Finding the strain along [100] under uniaxial stress at which NbW2Si6 (C222) reaches a target volume per atom

This section seeks the strain along [100] under uniaxial stress that brings the volume per atom of NbW2Si6 (C222) to 13.90 Å³, within 0.01 Å³. The calculations are done with PBEsol in Quantum ESPRESSO. Within this work, runs are possible at 0, +1, +2 and +3 % and at no other settings.

A first run is made at 0 % and gives 13.62 Å³. It is known that stretching a crystal usually gives it more volume. With the present value too low, the next run therefore uses +1 %, which yields 13.71 Å³. Drawing a straight line through the last two results puts the target at about +3.1 %, so the next run is at +3 %, the nearest setting available. It gives 13.90 Å³. This is within the tolerance, so the search ends here.

The complete set of runs, arranged in the order in which they were made, is given in the table that follows.

| strain (%) | volume per atom (Å³) |
|---|---|
| 0 | 13.62 |
| 1 | 13.71 |
| 3 | 13.90 |